Task: find which of 14 point defects in crystals that contain phosphorus has a substitution energy of 1.392 eV, within 0.100 eV. Substitution energy is calculated one candidate at a time with PBE+D3(BJ) in VASP. Earlier calculations provide the following changes in volume per atom for the candidates.

```
candidate    crystal structure                      defect  change in volume (%)
AlPS4                     P222  Br-doped, cell of 24 atoms                   3.4
Pd3P2S8                  P-3m1  Si-doped, cell of 26 atoms                  -2.2
VInP2I2                  P-6m2  Cl-doped, cell of 24 atoms                  -1.7
WMoP2Cl2                  P3m1  Te-doped, cell of 24 atoms                   0.9
ScAgP2S6                 P-31c  Ca-doped, cell of 40 atoms                   1.2
AlBPN                    P-6m2  Zn-doped, cell of 36 atoms                  -0.5
B3PN2                      R32  Si-doped, cell of 36 atoms                   4.4
SiPCl                       Cc  Se-doped, cell of 30 atoms                  -2.8
Al2GaB3P3N3              P-62m  Si-doped, cell of 36 atoms                  -3.7
Al3AsP2                   P3m1  Se-doped, cell of 48 atoms                   0.5
Al2B2AsPN2               P-6m2  Se-doped, cell of 32 atoms                  -0.6
Al2PN                      R3m  In-doped, cell of 28 atoms                   2.0
As4P                        Cm  Ge-doped, cell of 30 atoms                  -0.3
P                         Cmce  Se-doped, cell of 24 atoms                  -1.4
```

For point defects in crystals that contain phosphorus, earlier results link a larger change in volume per atom to a higher substitution energy in most cases. This trend guides which candidate comes next. Candidate one, Si-doped Al2GaB3P3N3, yields -0.180 eV. To raise the value, Zn-doped AlBPN (change in volume per atom -0.5 %, so larger) is tried: 4.107 eV. The result is above target. Next is Se-doped SiPCl, with a smaller change in volume per atom of -2.8 %, giving 0.878 eV. From a straight line through the last two points, the target lies at a change in volume per atom of roughly -2.4 %. Si-doped Pd3P2S8, with -2.2 %, comes closest and gives -0.074 eV. Si-doped Pd3P2S8 shifted the value the wrong way. Change in volume per atom does not account for everything here. To raise the value, Se-doped Al2B2AsPN2 (change in volume per atom -0.6 %, so larger) is tried: 1.432 eV. With this result inside the tolerance, this crystal is the answer. The search ends.